# Search over uniaxial strain along z for a target volume per atom of SrO (rock salt)

For SrO (rock salt), the uniaxial strain along z was sought at which the volume per atom equalled 16.62 Å³ to within 0.03 Å³. The volume per atom was calculated with PBEsol using the unnamed code. No settings other than -3, -2.5, -2, -1.5, -1, -0.5, 0, +0.5, +1, +1.5, +2, +2.5 and +3 % could be used for the runs.

The search began at 0 %, where the result was 16.80 Å³. The current value was too high, and because stretching a crystal usually gives it more volume, the search turned to the side this implied. At -1 % the result was 16.63 Å³. As this was within the tolerance, the search stopped at that point.